The search covers 9 crystals of three elements. Target: a shear modulus of 39.67 GPa, within 5.00 GPa. Each candidate is calculated in turn, with MACE-MPA-0 in MACE 0.3.16. Earlier calculations give the volume per atom of each candidate:

```
candidate  structure  volume per atom (Å³)
MgHgTe2       P6_3mc                 35.85
CoNi3Rh         Imm2                 11.76
Si5SnC6           R3                 11.43
GeSn4C3         Amm2                 19.11
Al12Ag3Au      Im-3m                 16.57
TiNbN2         Fd-3m                 10.19
Pt6SiGe3        C2/m                 16.07
Ti3Al2Co2       C2/m                 14.28
FePd6Pt       P4/mmm                 15.06
```

The choice is guided by earlier results for crystals of three elements. There, a larger volume per atom usually means a lower shear modulus.

Candidate one is FePd6Pt. Result: 66.96 GPa.

Too high. GeSn4C3, with a larger volume per atom of 19.11 Å³, comes next. It yields 38.88 GPa.

This crystal meets the target of 39.67 GPa. The search stops.